W2MoSe3S3 (single layer): finding the right share of S replaced by Te for a target mean nearest-neighbour distance

Take W2MoSe3S3 (single layer). Which share of S replaced by Te gives it a mean nearest-neighbour distance of 2.4563 Å, to within 0.0080 Å? We'll find out by running SevenNet-0 in SevenNet. The choices are 0, 33.3, 66.7 and 100 %. Those are the only settings we can run.

Start with 100 %. It comes out at 2.6094 Å.
The first run used the extreme setting. Its value came out too high. That leaves one direction. We try 33.3 % and get 2.5037 Å.
Draw a straight line through the last two runs. It hits the target at about 3 %. The nearest setting we can use is 0 %. There we get 2.4589 Å.
That is close enough to 2.4563 Å. The search is done after three runs.